We want the pressure at which Sr2MnGeO6 (P-3m1) has a volume per atom of 11.83 Å³. A tolerance of 0.03 Å³ is allowed. The runs use PBEsol in the unnamed code. Only 0, 1.5, 3, 4.5 and 6 GPa can be used as settings.

The first run is at 0 GPa. It gives 12.36 Å³. The current result is too high. We know that pressure lowers the volume per atom. So we move to 3 GPa. The result there is 11.99 Å³. Draw a straight line through the last two points. It hits the target near 4.3 GPa. The next run is at 4.5 GPa and gives 11.83 Å³. That is close enough to 11.83 Å³. We stop here.